### Finding the strain along [001] under uniaxial stress that gives NbFeSb (half-Heusler) a specified mean nearest-neighbour distance

For NbFeSb (half-Heusler), the strain along [001] under uniaxial stress is sought at which the mean nearest-neighbour distance equals 2.5820 Å within a tolerance of 0.0010 Å. The calculations are done with PET-OMat-S in UPET. Calculations can be carried out only at the following settings: 0, +1.5, +3 and +4.5 %.

At +1.5 %, the first calculation yields 2.5907 Å. The current value is too high. It is known that stretching a crystal usually moves its atoms apart, so the search continues with 0 %, which yields 2.5813 Å. This lies within the tolerance of the target value, and no further runs are needed. Interpolated between the runs, the value 2.5820 Å itself lies at about +0.11 %.